Search over pressure for a target bulk modulus of KZnF3 (cubic perovskite)

The target is a bulk modulus of 135 GPa for KZnF3 (cubic perovskite), with a tolerance of 3 GPa. The setting varied is pressure, and each point is calculated with PBEsol in VASP 6.6.1. No settings other than 0, 3, 6 and 12 GPa can be run.

A first calculation at 0 GPa returns 81 GPa. Since the first run, at the extreme setting, came out too low, the search can only move in one direction. 6 GPa comes next and gives 108 GPa.

A straight line through the two latest results crosses the target at roughly 12.0 GPa. With 12 GPa as the nearest available setting, the run gives 134 GPa. The tolerance is met, and the search concludes.